The task is to find the biaxial strain in the (0001) plane at which Na3Sb (P6_3/mmc) has a mean nearest-neighbour distance of 3.123 Å, within 0.001 Å. Calculations with PET-OMAD-S in UPET provide the answer. You can run the calculation only at -0.8, 0, +0.8 and +1.6 %.

The first run, at 0 %, gives 3.106 Å. So far the result is too low. We know that stretching a crystal usually moves its atoms apart. This tells us which side to search, and the next run uses +0.8 %, which gives 3.114 Å. A straight line through the two latest points meets the target at roughly +1.70 %. At +1.6 %, the nearest setting, the result is 3.123 Å. This lies within the tolerance, so the search stops.

All runs from the steps above appear in the next table, in the order in which they were made.

```
strain (%)  mean nearest-neighbour distance (Å)
0                                         3.106
0.8                                       3.114
1.6                                       3.123
```